The goal is a density of 2.401 g/cm³ for VBe12 (I4/mmm), with a tolerance of 0.004 g/cm³. We vary the biaxial strain in the (001) plane and calculate each case with PET-OMat-S in UPET. Runs can only be made at -1, -0.5, 0, +0.5 and +1 %.

A first calculation at −1 % gives 2.485 g/cm³. Here the result is too high. Since stretching a crystal usually lowers its density, we can tell where to look rather than guess. The next run uses −0.5 %, and it yields 2.463 g/cm³.

A straight line through the last two runs reaches the target at about +0.91 %. The nearest available setting is +1 %, which gives 2.401 g/cm³. That is close enough to 2.401 g/cm³, and we can stop here.